At what biaxial strain in the (100) plane does the density of Ga2In2As3N (Pm) come to 5.80 g/cm³, within 0.01 g/cm³? To find out, calculations were run with PBEsol in the unnamed plane-wave code. Calculations are available only at the settings -0.5, 0, +0.5 and +1 %.

A first calculation at +0.5 % gives a value of 5.76 g/cm³. The value so far is too low. Since stretching a crystal usually lowers its density, the next run used 0 %, which gave 5.80 g/cm³. This meets the target of 5.80 g/cm³ within the tolerance, and the search concludes after two runs.